Finding the biaxial strain in the (100) plane that gives MnFeNi6 (P4/mmm) the wanted volume per atom

This entry searches for the biaxial strain in the (100) plane at which the volume per atom of MnFeNi6 (P4/mmm) is 11.35 Å³, allowing 0.01 Å³. PBE calculations in Quantum ESPRESSO supply the values. The setup allows runs at 0, +0.5, +1 and +1.5 %, with no settings in between or beyond these.

At +1.5 % the result is 11.39 Å³.

So far the result is too high. It is known that stretching a crystal usually gives it more volume. That points to +0.5 % as the next setting, and it gives 11.30 Å³.

A straight line through the last two runs reaches the target at about +1.06 %. The nearest available setting is +1 %, which gives 11.35 Å³.

With this result inside the tolerance, the search is complete after three runs.